This search looks for the biaxial strain in the (0001) plane that brings the effective electron mass of NaNbSe2 (P6_3/mmc) to 0.631 mₑ, to within 0.008 mₑ, using r2SCAN in VASP. The structures themselves were not optimized in this step but had already been relaxed with PBEsol. Because runs can only be performed at -2.4, -1.2, 0, +1.2 and +2.4 %, the question comes down to choosing among these settings.

To begin with, a run at 0 % gives 0.539 mₑ. Since the value is too low and the direction is not yet known, a second run is made at −2.4 %. It yields 0.477 mₑ.

A straight line through the last two runs reaches the target at about +3.6 %. The nearest available setting is +2.4 %, which gives 0.629 mₑ. The result sits close enough to the target to count as a hit, and the search finishes after three runs.